The aim of this series is to determine at which strain along [0001] under uniaxial stress the volume per atom of RbLuSe2 (R-3m) reaches 29.96 Å³, within 0.05 Å³. Calculations with PBE in VASP 6.6.1 are used to answer this. It should be noted that results can be obtained only at -3, -1.5, 0, +1.5 and +3 %.

The initial run was made at −3 % and produced 29.49 Å³. It is established that stretching a crystal usually gives it more volume. Given that the value so far is too low, the next setting to examine is 0 %, and its result is 29.96 Å³. This value agrees with the target of 29.96 Å³ within the tolerance, and the search ends here.